**Search over biaxial strain in the (001) plane for a set strain normal to the plane in W3O8 (Cmmm)**

Runs with CHGNet 0.3.0 in the chgnet package are used to pin down the biaxial strain in the (001) plane at which the strain normal to the plane of W3O8 (Cmmm) equals 0.236 %, to within 0.020 %. For reference, the available settings are -1.5, -0.75, +0.75 and +1.5 %, and no others.

A first calculation at −0.75 % comes out at 0.100 %.

Current result too low. Physically, a crystal that is stretched in a plane usually gets thinner across it. That points towards −1.5 %, which returns 0.222 %.

That is within the tolerance of the target, so the search stops here after two runs.